The strain along [0001] under uniaxial stress at which the band gap of Zn3CdTe4 (P3m1) reaches 0.782 eV, within 0.004 eV, is sought here by calculations with PBE in GPAW. The settings considered here are restricted to 0, +0.5, +1 and +1.5 %.

The search is begun at 0 %, where 0.813 eV is found. The first calculation used the setting at one end of the range and gave a value above the target. The search was accordingly restricted to the remaining side, where +0.5 % yielded 0.784 eV. The target is thus reached within the tolerance, and the search was completed after two runs.